Using PBE in VASP, runs at several settings of the pressure are made until the change in volume per atom of Al2GaPtRu2 (Cmmm) lies within 0.200 % of -4.312 %. The available settings are limited to 2.5, 5, 7.5 and 10 GPa.

The search begins at 2.5 GPa, with a result of -1.200 %. With the extreme setting already giving too high a value, only settings in one direction are left to test. Next is 7.5 GPa, with a result of -3.383 %. Drawing a straight line through the last two results gives about 9.6 GPa for the target. We use 10 GPa, the nearest available setting, and obtain -4.381 %. With this result inside the tolerance, the search is complete after three runs.

All runs from this section are summarized below in chronological order.

```
pressure (GPa)  change in volume (%)
2.5                           -1.200
7.5                           -3.383
10                            -4.381
```